Setting the density of Ta3N5 (Cmcm) by means of share of Ta replaced by Nb

This section looks for the share of Ta replaced by Nb that gives Ta3N5 (Cmcm) a density of 6.489 g/cm³, within 0.200 g/cm³. All runs use PBEsol in VASP 6.6.1. Calculations are available only at 0, 33.3, 66.7, 83.3 and 100 %.

A first calculation at 0 % yields 10.009 g/cm³.
The first run used an extreme setting. Its value was too high. Only settings on one side remain. The next run uses 66.7 %. It gives 7.161 g/cm³.
A linear estimate gives about 82 %. The run is made at 83.3 %, as close as the settings allow. The result is 6.445 g/cm³.
The target of 6.489 g/cm³ is reached within the tolerance. The search ends after three runs.